HfNb3Si4 (Pm): density against strain along [100] under uniaxial stress

Exercise: at which strain along [100] under uniaxial stress does the density of HfNb3Si4 (Pm) reach 7.46 g/cm³, within 0.01 g/cm³? We answer this with PET-OMat-S calculations in UPET 0.3.1. Consider only -1.2, 0, +1.2 and +2.4 %, since runs at any other setting are not possible here.

The run at 0 % returns 7.42 g/cm³. With the value too low, the next setting is chosen on the side indicated by the fact that stretching a crystal usually lowers its density. This is -1.2 %, and the result is 7.46 g/cm³. The result is within the tolerance of the target value, so no further run is needed. The search took two runs.